Using MACE-MPA-0 in MACE 0.3.16, we look for the pressure that gives MnGa4FeO8 (F-43m) a density of 5.75 g/cm³, within 0.01 g/cm³. Calculations are available only at the following settings: 0, 3, 6 and 9 GPa.

A first calculation at 0 GPa yields 5.46 g/cm³. The value so far is too low. Since pressure raises the density, the next setting lies on the side that corrects this, and it is 6 GPa. It gives 5.66 g/cm³. The last two runs, joined by a straight line, point to roughly 8.7 GPa. At 9 GPa, the nearest available setting, the result is 5.75 g/cm³. This lies within the tolerance of the target, so the search ends after three runs.